This entry searches for the pressure at which PbTiO3 (cubic perovskite) has a density of 8.405 g/cm³, within 0.030 g/cm³. All runs use PBE in CP2K. Runs are available only at 0, 4, 8 and 16 GPa.

Starting at 16 GPa gives 8.692 g/cm³. The value so far is too high. Since pressure raises the density, the next setting is 8 GPa. It gives 8.388 g/cm³.

That is close enough to 8.405 g/cm³. Search done after two runs. An interpolation between the runs puts exactly 8.405 g/cm³ at about 8.45 GPa.